Among 15 crystals with the wurtzite structure, I looked for one with a Debye temperature of 275.3 K (within 30.0 K), calculating candidates one by one with PET-OMat-S+D3(BJ) in UPET 0.3.1.

The mean atomic mass of each candidate is already known and is listed below.

| candidate | mean atomic mass (u) |
|---|---|
| GaN | 42 |
| ZnTe | 96 |
| AlN | 20 |
| HgTe | 164 |
| ZnSe | 72 |
| InP | 73 |
| MgO | 20 |
| InAs | 95 |
| CdS | 72 |
| MgS | 28 |
| ZnO | 41 |
| CdTe | 120 |
| InN | 64 |
| InSb | 118 |
| BN | 12 |

The choice of the next candidate is guided by earlier results for crystals with the wurtzite structure, in which a higher mean atomic mass mostly coincided with a lower Debye temperature. Starting with InSb, the result is 175.7 K. Since the result is below the target, I chose a crystal with a lower mean atomic mass, namely InAs (95 u), which gave 230.0 K. A linear estimate from the last two points places the target near a mean atomic mass of 76 u. The closest remaining candidate is InP, at 73 u, which yielded 288.9 K. The result agrees with 275.3 K, which identifies this crystal as the one sought.